This page records a search for the strain along [001] under uniaxial stress that brings the band gap of CuF2 (P2_1/c) to 0.648 eV (tolerance 0.009 eV), using r2SCAN as implemented in GPAW 26.7.0. All calculations start from structures relaxed with PBE. Runs can be carried out at -4.5, -3, -1.5 and 0 % and at no other settings.

The first run, at 0 %, gives 0.584 eV. With the first run at the outermost setting and its value too low, only settings on the opposite side are left to consider. The next run, at -1.5 %, gives 0.648 eV. This value meets the target within the tolerance, and the search is therefore complete.